Of 8 crystals of space group P-4m2, we looked for one with a longitudinal speed of sound of 3.833 km/s to within 0.200 km/s, calculating the longitudinal speed of sound with MACE-MPA-0 in MACE 0.3.16 for one candidate at a time.

From earlier calculations, the candidates had the following values of volume per atom:

| candidate | volume per atom (Å³) |
|---|---|
| La5Y3H8O8 | 14.402 |
| AlInSbP | 27.724 |
| Al2BiAs | 27.836 |
| Al2PN | 14.764 |
| Zr2AlBiTe2 | 23.901 |
| In2PN | 20.456 |
| Al2CO | 11.280 |
| Ga2PN | 16.096 |

In earlier results for crystals of space group P-4m2, the longitudinal speed of sound was mostly lower when the volume per atom was larger. The candidates were chosen with this in mind.

1. First, Al2PN was calculated and gave 8.406 km/s.
2. The result was above the target, so Al2BiAs came next, at a larger volume per atom of 27.836 Å³. It gave 3.943 km/s.

This was the crystal being looked for, and the search ended there.